We look for the share of Al replaced by Sc that gives Al3B5N8 (Cm) a band gap of 2.12 eV, to within 0.08 eV, using r2SCAN in VASP. The setup allows runs at 0, 33.3, 66.7 and 100 % and at no other settings.

Starting point 66.7 %. Result: 2.38 eV.

Too high so far, and the direction is unclear from a single run. We add a run at 100 %: 2.14 eV.

That lies close enough to 2.12 eV, and the search ends after two runs.